The task is to find which of 9 crystals that contain yttrium has a mean nearest-neighbour distance of 2.467 Å, within 0.030 Å. Single-candidate runs with r2SCAN in VASP are used.

Each candidate is listed with its mean atomic mass, which is already known.

| candidate | structure | mean atomic mass (u) |
|---|---|---|
| LuY | P-6m2 | 131.9 |
| Y2Ti2O7 | Fd-3m | 35.0 |
| YAl4Ni3 | Im-3m | 46.6 |
| YSc2AlO6 | R3 | 30.2 |
| YRh2Ge2 | I4/mmm | 88.0 |
| YCuO2 | P6_3/mmc | 46.1 |
| YNbN2 | P3m1 | 52.5 |
| YTeO | Cmce | 77.5 |
| LuYO3 | R-3c | 62.4 |

Among crystals that contain yttrium, a higher mean atomic mass mostly goes with a larger mean nearest-neighbour distance, according to earlier results. The choice of the next candidate follows this trend.

1. Starting with Y2Ti2O7 gives 2.022 Å.
2. Too low. Moving to a higher mean atomic mass, LuYO3 (62.4 u) is calculated next and gives 2.167 Å.
3. Since the result falls short of the target, the search turns to YTeO, whose mean atomic mass is higher, at 77.5 u. Its result is 2.459 Å.

This meets the target within the tolerance, and the search among the crystals ends here.